Finding the number of layers at which GeS (Pnma) reaches a target electron affinity

In this exercise, we look for the number of layers at which GeS (Pnma) has an electron affinity of 3.634 eV, to within 0.020 eV. The calculations use vdW-DF-cx in SIESTA. The atomic positions and cell shapes were relaxed with rVV10 first. You can only run the calculation at the following settings: 1, 2, 3 and 5 layers.

The calculation at 2 layers comes out at 3.463 eV. Too low so far. Since one run says nothing about the direction, we add a run at 1 layer. It gives 3.332 eV.

Going this way made things worse. On the other side, at 3 layers, the result is 3.553 eV. The last step went the right way but not far enough, so we go on to 5 layers. It gives 3.642 eV. This is within the tolerance, so the search ends here.